**Adjusting pressure to set the volume per atom of TiNbCl6 (Fm-3m)**

For TiNbCl6 (Fm-3m), the pressure giving a volume per atom of 26.63 Å³, within 0.08 Å³, was sought. The runs used PET-OMAD-S in UPET. Runs were available for 0, 1, 2 and 4 GPa, and only for these.

The search began at 0 GPa, which gave 27.06 Å³.
2 GPa was run next and gave 26.19 Å³. It lay on the side indicated by physics, since pressure lowers the volume per atom and the value so far had been too high.
A straight line through the last two runs reached the target at about 1.0 GPa. The nearest available setting was 1 GPa, which gave 26.61 Å³.
The search ended here, since the result was within the tolerance.